### Searching crystals that contain gallium for a crystal with a chosen band gap

The task is to pick out, among 10 crystals that contain gallium, one with a band gap of 3.937 eV, within 0.100 eV. Each candidate is calculated in turn with DD-r2SCANH in the unnamed plane-wave code. The crystal structures used here had previously been brought to equilibrium with r2SCAN.

What is known beforehand is the mean atomic mass of each crystal, listed in the table below.

```
candidate    structure  mean atomic mass (u)
AlGa2InSb4        Amm2                 96.04
GaAg2BS4           I-4                 53.06
Al2Ga3Sb5          R3m                 87.19
GaN           P4_2/mnm                 41.87
GaAg2BSe4          I-4                 76.52
Al2Ga3N5           R3m                 33.32
AlGa2InP4         Amm2                 50.64
GaAg2BSe2S2         C2                 64.79
Al2Ga3As5          R3m                 63.77
AlGa4N5          I-4m2                 37.59
```

Past results for crystals that contain gallium suggest that a higher mean atomic mass mostly comes with a smaller band gap. The search leans on that tendency when picking candidates. The calculation begins with AlGa2InSb4 and returns 0.714 eV. That is too low, so the next candidate should have a lower mean atomic mass: GaN, with 41.87 u. It gives 3.709 eV. Following a straight line through the last two points leads to a mean atomic mass of about 37.75 u. The best match left is AlGa4N5, with 37.59 u, and the calculation returns 3.998 eV. This result is close enough to the target of 3.937 eV, which makes this crystal the one sought.